Which of 13 crystals of four elements has a density of 5.135 g/cm³, within 0.100 g/cm³? To find out, we calculate the density with CHGNet 0.3.0 in the chgnet package, one candidate at a time.

The mean atomic mass is already known for every candidate and is listed in the table below.

<table>
<tr><th>candidate</th><th>mean atomic mass (u)</th></tr>
<tr><td>KLaCrO4 (I4mm)</td><td>42</td></tr>
<tr><td>LaNd3Zr4O14 (R-3m)</td><td>53</td></tr>
<tr><td>Mg2ZnGe3S6 (P2/m)</td><td>44</td></tr>
<tr><td>MgZnSeS (P3m1)</td><td>50</td></tr>
<tr><td>LaNi2B2C (I4/mmm)</td><td>48</td></tr>
<tr><td>NaHf2FeO6 (Amm2)</td><td>53</td></tr>
<tr><td>MnCoSn2O6 (R3)</td><td>45</td></tr>
<tr><td>HfVCN (R3m)</td><td>64</td></tr>
<tr><td>Sr2VAlO6 (Fm-3m)</td><td>35</td></tr>
<tr><td>Y2GaIn2As (Amm2)</td><td>92</td></tr>
<tr><td>Y2AlInN4 (P3m1)</td><td>47</td></tr>
<tr><td>Mg2CdCo3O6 (P3m1)</td><td>36</td></tr>
<tr><td>Ca2ScVO6 (P2_1/c)</td><td>27</td></tr>
</table>

Among crystals of four elements, earlier results show that the density is mostly higher when the mean atomic mass is higher. This guided which candidate we tried. We begin the search with LaNi2B2C and obtain a density of 6.812 g/cm³. That is too high. The next candidate should have a lower mean atomic mass, so we choose Sr2VAlO6, with 35 u, and obtain 5.115 g/cm³. With this result the crystal meets the requirement, and the search stops.